Among 12 crystals of space group Immm, one with a formation energy of −0.489 eV/atom is sought. The tolerance is 0.060 eV/atom. Candidates are calculated one after the other with PBEsol in Quantum ESPRESSO.

Earlier calculations give the mean nearest-neighbour distance of each candidate. The table lists them.

```
candidate,mean nearest-neighbour distance (Å)
ZrV2N3,2.0553
Ti2NbN3,2.1059
TiTa2C3,2.1837
ZrTi4N5,2.1086
Nb3CN2,2.1736
Ni2Pt,2.5361
Ti4NbN5,2.1026
HfTa2V2C5,2.1288
TiGe2,2.7282
HfNb2C3,2.2406
NiPt2Si6,2.3762
CoW2B2,2.0918
```

The candidates are crystals of space group Immm. For such crystals of space group Immm, earlier results link a larger mean nearest-neighbour distance with a higher formation energy in most cases. The choice relies on this link. The first candidate is TiTa2C3. Its formation energy comes out at −0.820 eV/atom. That is too low. The next candidate has a larger mean nearest-neighbour distance. It is HfNb2C3, with a mean nearest-neighbour distance of 2.2406 Å. It gives −0.776 eV/atom. A linear estimate from the last two results points to a mean nearest-neighbour distance near 2.6117 Å. The closest candidate left is Ni2Pt, with 2.5361 Å. Its result is −0.061 eV/atom. The last two results suggest, on a straight line, a mean nearest-neighbour distance of about 2.3592 Å. The nearest candidate still open is NiPt2Si6 (2.3762 Å). Its result is −0.465 eV/atom. This is the crystal sought. The search is complete.